### Searching crystals of space group C2/m that contain tellurium for a target minimum optical phonon frequency

We searched 12 crystals of space group C2/m that contain tellurium for a minimum optical phonon frequency of 40.06 cm⁻¹ within 0.80 cm⁻¹, calculating one candidate at a time with PBEsol in VASP.

From earlier calculations, the candidates have the following volumes per atom:

```
candidate     volume per atom (Å³)
Sb4Te5Se                     30.62
KHgTe                        34.76
Pb4TeSe2S                    28.86
Sb2Te2Se                     29.78
Pb4TeSeS2                    28.15
K2LaAlTe4                    33.92
Pb4Te2SeS                    30.05
Pb6TeSe2S3                   27.82
Sr2PtTeO6                    15.91
Bi2Sb2Te3Se3                 30.14
K2LaLuTe4                    35.42
K2LaScTe4                    34.51
```

The choice is guided by earlier results for crystals of space group C2/m that contain tellurium: where the volume per atom is larger, the minimum optical phonon frequency is mostly higher. First up is Bi2Sb2Te3Se3: 32.27 cm⁻¹. Too low. Next is KHgTe, with the larger volume per atom of 34.76 Å³, giving 40.32 cm⁻¹. The result is within tolerance, so this is the crystal sought, and the search ends after two runs.